## Screening gallium-doped crystals for substitution energy

Among 14 gallium-doped crystals, the one sought has a substitution energy of 5.58 eV, allowing 0.20 eV. Its substitution energy is obtained candidate by candidate with PBE in VASP.

Each candidate's change in volume per atom, taken from earlier calculations, is shown in the following table.

```
candidate,crystal structure,defect,change in volume (%)
Na2ZnGeO4,C2/m,"Ga-doped, cell of 32 atoms",1.863
Mg4Si3SnN8,C2,"Ga-doped, cell of 32 atoms",2.125
Al5InP6,Cm,"Ga-doped, cell of 24 atoms",0.029
Fe7Co,Im-3m,"Ga-doped, cell of 32 atoms",0.479
Al4CuPt,I422,"Ga-doped, cell of 24 atoms",0.241
Pt4SiGe,C2/m,"Ga-doped, cell of 24 atoms",0.718
Si4Ge,R-3m,"Ga-doped, cell of 30 atoms",0.009
ZnHgTeSe,R3m,"Ga-doped, cell of 28 atoms",1.347
Sc2Al,P6_3/mmc,"Ga-doped, cell of 36 atoms",-0.275
ZrAl3,I4/mmm,"Ga-doped, cell of 36 atoms",-0.090
Si14GeSn,P-42m,"Ga-doped, cell of 32 atoms",0.526
WMo3Si4Ge4,P4mm,"Ga-doped, cell of 24 atoms",0.749
Si3GeO8,P-4,"Ga-doped, cell of 24 atoms",3.024
Ca2Mg3Si,R-3m,"Ga-doped, cell of 24 atoms",1.126
```

Within gallium-doped crystals, earlier results link a larger change in volume per atom to a higher substitution energy in most cases, which guides the choice of candidates.

The search opens with Ga-doped Pt4SiGe, whose substitution energy comes out as 0.63 eV. Since the result falls short of the target, Ga-doped Si3GeO8 follows, its change in volume per atom being larger at 3.024 %. The result is 5.66 eV. This is the crystal the search was looking for, found after two runs.